## Screening crystals that contain scandium for a given value of effective hole mass

One candidate at a time, PBEsol calculations in VASP give the effective hole mass of 13 crystals that contain scandium, with the aim of reaching 0.665 mₑ within 0.070 mₑ.

Earlier calculations provide the minimum direct gap for every candidate, as listed in the table.

| candidate | structure | minimum direct gap (eV) |
|---|---|---|
| ScAlN2 | P2/m | 0.6 |
| Sc3Al2InN6 | Amm2 | 1.4 |
| ScGa4InN6 | P3m1 | 1.0 |
| Sc7GaN8 | Pmm2 | 2.3 |
| KScSiO4 | P6_3 | 4.4 |
| LuY2ScO6 | P-6m2 | 3.2 |
| ScGaBi2O6 | R-3 | 2.7 |
| LaScSe3 | P3m1 | 1.5 |
| ScAlIn2O6 | R-3 | 2.4 |
| YScAlN3 | Cm | 0.6 |
| LaScCdO4 | I4mm | 1.7 |
| YSc2InN4 | R-3m | 1.5 |
| ScGaAs2 | P3m1 | 0.9 |

Earlier results for crystals that contain scandium show that those with a larger minimum direct gap mostly have a larger effective hole mass. This guides the choice of the next candidate.

For the first candidate, LaScCdO4, the calculated effective hole mass is 1.136 mₑ. The result is too high. Turning to a smaller minimum direct gap, the next candidate is ScGa4InN6 (1.0 eV), which gives 0.643 mₑ. With this, the search has found the crystal it was looking for after two runs.